The in-plane stress of CoCuAg2 (Pmm2) is to be brought to -4.4 GPa, within 0.4 GPa, by adjusting the biaxial strain in the (001) plane. Each run is a PET-OMat-S calculation in UPET 0.3.1. The settings open to calculation are restricted to -3, -1.5, +1.5 and +3 %.

A first run at -1.5 % gives -2.3 GPa.

The last value was too high, and more stretching needs more tensile stress. Accordingly, -3 % is tried next and yields -4.5 GPa.

The setting -3 % gives -4.5 GPa, which meets the target. In all, two runs were needed.

Exactly -4.4 GPa would correspond, on interpolation between the runs, to about -2.93 %.